### Searching crystals of three elements for a given longitudinal speed of sound

For 10 crystals of three elements I look for a longitudinal speed of sound of 4.589 km/s, allowing 0.100 km/s. The longitudinal speed of sound is calculated in SevenNet with SevenNet-l3i5, one candidate after another. The following table collects the volumes per atom of the candidates, taken from earlier calculations.

| candidate | structure | volume per atom (Å³) |
|---|---|---|
| Ca2Ge3O8 | C2/m | 12.1 |
| Al2Cu3Ru3 | R-3m | 13.6 |
| Al4AsP3 | P-4m2 | 21.4 |
| Zn3PbS4 | Pm-3m | 19.6 |
| Mg3Cu2O5 | I4/mmm | 9.6 |
| GaBiO3 | Imma | 12.1 |
| Pd2SiGe | Pmn2_1 | 15.9 |
| La2In8Co | P4/mmm | 25.3 |
| Mo2GeC | P-6m2 | 13.3 |
| Nb6InSn | P-4m2 | 19.0 |

For crystals of three elements, earlier results show that a lower longitudinal speed of sound mostly comes with a larger volume per atom. This guides my choice among the candidates.

The first candidate is La2In8Co, and its longitudinal speed of sound comes out as 3.275 km/s. That is too low, so I turn to a crystal with a smaller volume per atom: Zn3PbS4, whose volume per atom is 19.6 Å³. It gives 4.537 km/s. This is the crystal I was looking for.